SrHg (CsCl type): control of the density by variation of the share of Sr replaced by Ca

The aim is to identify the share of Sr replaced by Ca for which the density of SrHg (CsCl type) equals 7.818 g/cm³ to within 0.009 g/cm³. This is addressed by calculations with GPAW 26.7.0 at the PBEsol level. Runs can be carried out at 0, 33.3, 66.7 and 100 % and at no other settings.

The initial run is performed at 100 % and gives 7.706 g/cm³. With the first run placed at the extreme setting and its value too low, all remaining candidates lay on one side. Of these, 66.7 % was calculated next and yielded 7.753 g/cm³. The last two runs define a straight line that meets the target near 21 %. The closest setting that can be used is 33.3 %, which gives 7.817 g/cm³. The result therefore agrees with the target of 7.818 g/cm³ within the tolerance, so no further runs were made. In total, three runs were required.